## Identifying a crystal with the target elastic constant C11 among crystals that contain carbon

We search 14 crystals that contain carbon for an elastic constant C11 of 267.1 GPa, within 8.0 GPa, with one PET-MAD-S 1.6+D3(BJ) calculation in UPET per candidate. Previously calculated mean nearest-neighbour distances of the candidates are given in the table below.

| candidate | mean nearest-neighbour distance (Å) |
|---|---|
| VAlC2 (R3m) | 1.89 |
| TiSiC2 (R3m) | 1.92 |
| Al2CS (R3m) | 2.03 |
| HfSiC2 (P6_3mc) | 1.94 |
| Si3C3N8 (R-3m) | 1.62 |
| Al2CS (P3m1) | 2.03 |
| SiPbC2 (P3m1) | 1.97 |
| GePbC2 (P-4m2) | 2.08 |
| SiSnC2 (P3m1) | 1.98 |
| Si4SnC5 (R3m) | 1.90 |
| ZrSiC2 (R3m) | 1.97 |
| Ca4CI4 (I4/mmm) | 2.93 |
| GeC (zinc blende) | 1.97 |
| Si6SnC7 (R3m) | 1.89 |

For crystals that contain carbon, earlier results indicate that the elastic constant C11 is mostly lower where the mean nearest-neighbour distance is larger. This guides the choice.

The first candidate, VAlC2, gives 292.8 GPa.

Too high. The next candidate has a larger mean nearest-neighbour distance: HfSiC2, at 1.94 Å, gives 288.0 GPa.

Being too high, the result calls for a larger mean nearest-neighbour distance. SiSnC2, with 1.98 Å, gives 346.5 GPa.

Contrary to the rule of thumb, the result moved away from the target with SiSnC2. Factors other than the mean nearest-neighbour distance play a role, and we go on. Since the result is too high, we turn to a larger mean nearest-neighbour distance and take GePbC2 (2.08 Å). It gives 273.9 GPa.

This result is within tolerance of the target, so this is the crystal sought.